Question: at which thickness of a film with (11-20) faces does the work function of TaSiC2 (P3m1) reach 4.080 eV, within 0.010 eV? Answered with PBE calculations in CP2K 2026.2. The available settings are 4.8, 6.4, 8 and 9.7 Å, and no runs can be made at other values.

First run at 9.7 Å: 3.987 eV.

The first run used a setting at one end of the available range, and its value came out too low. Only settings on one side remain, so the next run uses 6.4 Å. It gives 4.142 eV.

The target sits between 6.4 Å and 9.7 Å, so 8 Å is next. Result: 4.083 eV.

That lies close enough to the target of 4.080 eV, and the search stops here after three runs.